Question: what biaxial strain in the (001) plane gives CoSi2 (fluorite) a volume per atom of 13.11 Å³, within 0.02 Å³? The runs below use PET-OMat-S as implemented in UPET. Runs are available at -2, -1, 0, +1 and +2 % and at no other settings.

The first run, at 0 %, gives 12.81 Å³. So far the result is too low. Because stretching a crystal usually gives it more volume, the next run used +2 %. It gives 13.12 Å³. That is within the tolerance, so the search ends here.